# On the biaxial strain in the (100) plane required for a chosen minimum direct gap in Si2N2O (Cmc2_1)

At which biaxial strain in the (100) plane does the minimum direct gap of Si2N2O (Cmc2_1) reach 4.70 eV, within 0.02 eV? Calculations with PBEsol in VASP are used to find out. Only the settings -1, 0, +1 and +2 % can be computed.

A first calculation at 0 % yields 4.94 eV.

The result lies above the target. To learn which way to move, a second run is made at -1 %. It gives 5.03 eV.

By a linear estimate from the two most recent runs, the target lies at about +2.7 %. At +2 %, the nearest available setting, the result is 4.71 eV.

This meets the tolerance. The search is complete.